Finding the biaxial strain in the (001) plane at which HfSiO4 (I4_1/amd) reaches the wanted band gap

My goal was a band gap of 5.266 eV for HfSiO4 (I4_1/amd), within 0.006 eV, by adjusting the biaxial strain in the (001) plane. I did the calculations in SIESTA at the PBEsol level. All structures had been relaxed with HSE06 first, and I used them as they were. I can't choose the setting freely. The runs can be done at -0.5, 0, +0.5 and +1 % and at no other values.

I began with +1 %, which gave 5.145 eV. The value from my first run was too low, and that run had used the last setting available in that direction. That left one side only, so I tried 0 % and got 5.226 eV. A linear estimate from the two latest runs gives about -0.49 %. The nearest available setting is -0.5 %, and there the result was 5.266 eV. That falls within the tolerance, so I did not need further runs. It took three runs in all.